Goal: find which of 13 crystals that contain potassium has a band gap of 0.56 eV, within 0.10 eV. The band gap is calculated for one candidate at a time with WC in GPAW. Structures were relaxed beforehand with r2SCAN.

Known mean atomic mass of each candidate:

| candidate | structure | mean atomic mass (u) |
|---|---|---|
| RbKH2 | P4/mmm | 31.65 |
| K2PdCl4 | P4/mmm | 46.63 |
| KLaZrSnO6 | I-4 | 48.39 |
| K2WBr3Cl3 | Fmm2 | 67.57 |
| K2InBO4 | F-43m | 33.48 |
| K2SnBr6 | Fm-3m | 75.15 |
| K6Au2Si5Ge3 | Pm | 61.68 |
| K2SnPbF6 | P4/mmm | 51.81 |
| K3NbO8 | I-42m | 28.18 |
| KLaSn2O6 | I-42m | 51.14 |
| K2CdCl4 | I4/mmm | 47.49 |
| KAu2BN2 | I4/mmm | 78.64 |
| KTaO3 | cubic perovskite | 53.61 |

The choice follows earlier results for crystals that contain potassium: those with a higher mean atomic mass mostly have a smaller band gap. The search begins with K2CdCl4, whose band gap is 3.13 eV. The value lies above the target. A higher mean atomic mass is called for, and KAu2BN2, at 78.64 u, gives 0.00 eV. A linear estimate from the last two results points to a mean atomic mass near 73.07 u. The closest remaining candidate is K2SnBr6, at 75.15 u, which gives 1.13 eV. Nothing found after three runs. Going by the results and the search rule, the mean atomic mass sought lies between 75.15 u and 78.64 u. No remaining candidate sits in that interval. The nearest result was that of KAu2BN2, 0.00 eV.